For PbTe (rock salt), we look for the share of Te replaced by Se that gives a volume per atom of 30.1 Å³, accepting a deviation of 0.3 Å³. The runs are done with ABINIT at the PBE level. Each run must use one of the settings 0, 25, 50, 75 and 100 %. Other settings are not available.

We start at 25 % and obtain 34.2 Å³. This is too high, and one point alone does not tell us which way to move. The second run, at 50 %, gives 32.9 Å³.

The last change helped but did not go far enough. Going on to 75 % gives 31.5 Å³. The last two runs, joined by a straight line, point to roughly 100 %. At 100 %, the nearest setting available, the result is 30.0 Å³. Since this value is within the tolerance, we stop here, after four runs.